Screening films that contain lead for a wanted ionisation energy

Out of 10 films that contain lead, which one has an ionisation energy of 4.70 eV, to within 0.02 eV? I calculated the candidates one by one with PBE in VASP 6.6.1. Before these calculations, the structures had been relaxed with a different method, PBEsol.

The band gap values below come from earlier calculations, one for each candidate.

| candidate | crystal structure | film | band gap (eV) |
|---|---|---|---|
| CdPbSeS(11-20) | R3m | 8.2 Å | 1.3 |
| PbS(001) | rock salt | 11.8 Å | 1.2 |
| GePbSeS(100) | Pmn2_1 | 8.0 Å | 0.9 |
| SnPb2TeSe2(010) | Imm2 | 12.4 Å | 0.7 |
| Pb5Te2S3(11-20) | R-3m | 8.6 Å | 1.0 |
| BaPbH2Cl2(100) | – | 9 Å, Pb at the surface | 2.2 |
| SrPbF4(110) | – | 8 Å, Pb at the surface | 4.4 |
| Pb5SeS4(11-20) | R-3m | 8.4 Å | 1.2 |
| Cd2Pb3Te5(100) | C2/m | 12.8 Å | 0.7 |
| Pb3Te2S(100) | I4/mmm | 4.5 Å | 1.1 |

Earlier results show that, for films that contain lead, those with a larger band gap mostly have a higher ionisation energy. The choice of candidates follows this. For the first calculation I took BaPbH2Cl2(100). The result is 4.95 eV. This is too high. Going to a smaller band gap leads to CdPbSeS(11-20), at 1.3 eV, which gives 4.84 eV. That is too high, so the next candidate should have a smaller band gap: Pb5Te2S3(11-20), with 1.0 eV. It gives 4.58 eV. From a straight line through the two most recent results, the target should sit at a band gap of about 1.1 eV. The best match left is Pb3Te2S(100) at 1.1 eV, giving 4.70 eV. That is within tolerance, so this crystal is the answer to the search.